Which of 10 crystals that contain magnesium has a band gap of 3.725 eV, within 0.100 eV? Calculations in the unnamed code with HSE03 answer this, one candidate after another. Before these calculations, the structures were relaxed with another method. That method was LDA.

For every candidate, the mean atomic mass is known beforehand. The following table gives it.

```json
[
  {"candidate": "MgSiN2", "structure": "R3m", "mean atomic mass (u)": 20},
  {"candidate": "MgVPO6", "structure": "Cm", "mean atomic mass (u)": 22},
  {"candidate": "MgV2O6", "structure": "C2/m", "mean atomic mass (u)": 25},
  {"candidate": "Mg8SiGe2Sn", "structure": "I4/mmm", "mean atomic mass (u)": 41},
  {"candidate": "MgGeN2", "structure": "R3m", "mean atomic mass (u)": 31},
  {"candidate": "Mg4SiGe", "structure": "P4/mmm", "mean atomic mass (u)": 33},
  {"candidate": "MgSnN2", "structure": "R3m", "mean atomic mass (u)": 43},
  {"candidate": "MgCd2Hg2Te3S2", "structure": "Cm", "mean atomic mass (u)": 110},
  {"candidate": "Mg2CdHg2Te3S2", "structure": "Cm", "mean atomic mass (u)": 101},
  {"candidate": "Mg3Hg2Te3S2", "structure": "Cm", "mean atomic mass (u)": 92}
]
```

Within crystals that contain magnesium, crystals with a higher mean atomic mass mostly show a smaller band gap. This comes from earlier results. It guides which candidate we try.

1. Mg3Hg2Te3S2 is the first candidate. It gives a band gap of 1.349 eV.
2. The result is too low. The search moves to a lower mean atomic mass. The next candidate is MgV2O6, at 25 u. It yields 3.706 eV.

This value is close enough to 3.725 eV. The search is complete after two runs.